The goal is a density of 1.595 g/cm³, within 0.006 g/cm³, for H4C8N (P-1). The setting to adjust is the pressure, and each run uses r2SCAN+D3(BJ) in the unnamed plane-wave code. You may choose from 0, 0.5, 1, 1.5 and 2 GPa, and no other settings are possible.

At 0.5 GPa, the first run gives 1.499 g/cm³. So far the result is too low, and it is known that pressure raises the density. The search therefore continues with 1 GPa and obtains 1.542 g/cm³. Next, a linear estimate from the last two runs gives about 1.62 GPa, so the run is made at 1.5 GPa. It gives 1.578 g/cm³. The last step went the right way but not far enough, so the next run is at 2 GPa. It gives 1.610 g/cm³. Since 1.595 g/cm³ lies between the results for the adjacent settings 1.5 GPa and 2 GPa, and neither is within the tolerance, no available setting fits. The best we can report is 2 GPa, giving 1.610 g/cm³. Linear interpolation between the two suggests about 1.77 GPa.